Finding the biaxial strain in the (001) plane that gives KIn2SbC (P4mm) a wanted mean nearest-neighbour distance

The question here concerns KIn2SbC (P4mm): what biaxial strain in the (001) plane brings its mean nearest-neighbour distance to 2.6183 Å, give or take 0.0040 Å? Calculations with r2SCAN, carried out in VASP, provide the answer. In answering it, we can draw only on calculations at -1.5, 0, +1.5 and +3 %, the settings at which runs are possible.

The search opens with a run at 0 %, and the result is 2.5896 Å. The result up to this point is too low. It is known that stretching a crystal usually moves its atoms apart, so the setting has to be shifted accordingly, and with +3 % the calculation gives 2.6263 Å. The target lies between the results at 0 % and +3 %, so the next run is at +1.5 %, between the two. It gives 2.6069 Å. In the end, no setting qualifies. The target of 2.6183 Å falls between the results for the adjacent settings +1.5 % and +3 %, and both lie outside the tolerance. The closest result belongs to +3 %, namely 2.6263 Å, and linear interpolation between the two indicates that the target would be met at about +2.4 %.